A crystal with a chosen formation energy among crystals of space group R32

The task is to find which of 11 crystals of space group R32 has a formation energy of -1.80 eV/atom, to within 0.10 eV/atom. We work through the candidates one by one. The calculations use r2SCAN in VASP 6.6.1.

We already have the mean nearest-neighbour distance for each candidate from earlier calculations. Here they are.

```
candidate    mean nearest-neighbour distance (Å)
LaRu2BiO6                                  2.104
Cr3Mo3Sn2                                  2.529
BaZrAl2O6                                  1.995
LaTi2BiO6                                  2.092
SrTi2B2O7                                  1.586
In5Au6Bi                                   2.807
Nb3Pt2Mo3                                  2.608
MgGeO3                                     1.927
Ba3Al3Si2Ge                                2.854
MgHfAl2O6                                  1.901
Mo3P2C                                     2.350
```

Earlier results for crystals of space group R32 show a trend. Those with a larger mean nearest-neighbour distance mostly have a higher formation energy. I used this to choose the next candidate. Our first candidate is In5Au6Bi, with a calculated formation energy of -0.24 eV/atom. This is too high. So we pick a crystal with a smaller mean nearest-neighbour distance: Mo3P2C, with 2.350 Å. It gives -0.35 eV/atom. Since the result is too high, we look for a smaller mean nearest-neighbour distance. MgGeO3 has 1.927 Å. Its result is -2.34 eV/atom. Fitting a straight line to the last two results, we expect the target at a mean nearest-neighbour distance of about 2.042 Å. The best match left is BaZrAl2O6, with 1.995 Å. This gives -3.21 eV/atom. With BaZrAl2O6, we got further from the target. This does not fit the rule of thumb. The mean nearest-neighbour distance is only part of the story. The search continues. Since the result is too low, we look for a larger mean nearest-neighbour distance. LaRu2BiO6 has 2.104 Å. Its result is -1.75 eV/atom. The value is close enough to -1.80 eV/atom. This crystal is the answer.